For Zr3HfCN3 (Amm2), we are looking for the strain along [001] under uniaxial stress that gives a mean nearest-neighbour distance of 2.2427 Å within 0.0040 Å. Each run is a PBE calculation in the unnamed plane-wave code. Runs are only possible at -3.6, -2.4, -1.2 and 0 %.

The first run, at 0 %, gives 2.2875 Å.

So far the result is too high. Since stretching a crystal usually moves its atoms apart, we moved to −1.2 % next, and that gave 2.2680 Å.

Following a straight line through the last two runs, the target should be near −2.8 %. At −2.4 %, the nearest setting available, we get 2.2425 Å.

That is within the tolerance, so the search ends here after three runs.